# Finding the biaxial strain in the (0001) plane that gives ZrW2S6 (P3m1) a set density

We want the biaxial strain in the (0001) plane at which the density of ZrW2S6 (P3m1) reaches 6.74 g/cm³, within 0.01 g/cm³. GFN1-xTB calculations in tblite answer this. Our data set gives results at -1.5, -1, -0.5 and 0 % only.

We begin with 0 %. This gives 6.58 g/cm³. Here stretching a crystal usually lowers its density. Our result is too low, so -1 % is the sensible next step. It yields 6.69 g/cm³. We draw a straight line through the last two results. It hits the target near -1.45 %. We run at -1.5 %, the closest setting, and get 6.74 g/cm³. We are within the tolerance now, and the search stops after three runs.